This search runs through 12 crystals of space group Fm-3m, one calculation at a time, until one has a shear modulus of 34.4 GPa, within 5.0 GPa. All calculations use r2SCAN in VASP.

The table below gives the volume per atom for each candidate, taken from earlier calculations.

| candidate | volume per atom (Å³) |
|---|---|
| Ba2TiNbO6 | 13.518 |
| Rb2ZrCl6 | 29.412 |
| K2PtCl6 | 25.957 |
| Ba2WMoO6 | 13.548 |
| V3Mo | 13.839 |
| HfTaIr6 | 15.082 |
| K2ReI6 | 40.896 |
| Rb2NbSbO6 | 13.067 |
| Ba2CoWO6 | 13.234 |
| SrNb2PbO6 | 13.270 |
| NbAg3 | 17.273 |
| CsGaCl3 | 28.984 |

Previous results for crystals of space group Fm-3m point to a pattern. Those with a larger volume per atom tend to have a lower shear modulus, and this pattern steers the search.

The calculation for K2ReI6, the first candidate, gives 5.7 GPa. The last result lies below the target, which calls for a smaller volume per atom. The candidate Rb2ZrCl6, at 29.412 Å³, yields 7.9 GPa. To bring the value up toward the target, we take K2PtCl6, with a smaller volume per atom of 25.957 Å³. Its result is 9.7 GPa. Too low, so we move to a smaller volume per atom. The choice is NbAg3, whose volume per atom is 17.273 Å³, and its result is 34.8 GPa. That result lies within the tolerance, which makes this crystal the one being sought. The search ends after four runs.